This entry tracks a search over biaxial strain in the (11-20) plane for In5P3N2 (R3m). The target is a density of 5.278 g/cm³ within 0.009 g/cm³, and each run uses PET-OMat-S in UPET. Of all possible settings, only -3, -2, -1 and 0 % can be used in a run.

Run 1, at 0 %, comes out at 5.222 g/cm³. With the value too low and the fact that stretching a crystal usually lowers its density, -2 % is the next setting to run. It yields 5.348 g/cm³. Drawing a straight line through the two latest results puts the target at about -0.9 %, so -1 % is used as the nearest available setting. Result: 5.284 g/cm³. That meets the target: -1 % gives 5.284 g/cm³, after three runs in total.